We look for the biaxial strain in its plane that brings the band gap of VBrO (single layer) to 2.454 eV, allowing a deviation of 0.006 eV. The runs are HSE06 calculations carried out in VASP 6.6.1. Before these calculations, the structures were relaxed with r2SCAN, which is not the method used for the values themselves. Here the available settings are -0.75, 0, +0.75 and +1.5 %, and results exist for no others.

A first calculation at 0 % yields 2.442 eV. The value is below the target, but one run alone does not show the direction, so we try +1.5 % next and obtain 2.494 eV. The results at 0 % and +1.5 % lie on either side of the target. A run at +0.75 %, between these settings, gives 2.472 eV. Since no further setting lies between 0 % and +0.75 %, and neither of their results is within the tolerance of the target, no setting satisfies the condition. The closest is 0 %, which gives 2.442 eV. Linear interpolation between the two results suggests that 2.454 eV would be met at about +0.30 %.